At what strain along [010] under uniaxial stress does CuAgS (Pnma) reach an effective hole mass of 0.541 mₑ, within 0.006 mₑ? To find out, I run calculations with WC in SIESTA. All structures had first been relaxed using PBE. For reference, the settings that can be run are 0, +0.5, +1 and +1.5 %. Values in between cannot be computed directly.

The run at 0 % comes out at 0.528 mₑ.

The value from the first run, taken at an end of the range, was too low. The settings left to try all lie on the same side of it. Of these, +1 % is next, with a result of 0.696 mₑ.

Between 0 % and +1 % the value passes the target, so +0.5 % is next. It gives 0.543 mₑ.

This lies within the tolerance of the target, so the search ends here.

Below is the full list of these runs, in the order in which they were run.

```json
[
  {"strain (%)": 0, "hole mass (mₑ)": 0.528},
  {"strain (%)": 1, "hole mass (mₑ)": 0.696},
  {"strain (%)": 0.5, "hole mass (mₑ)": 0.543}
]
```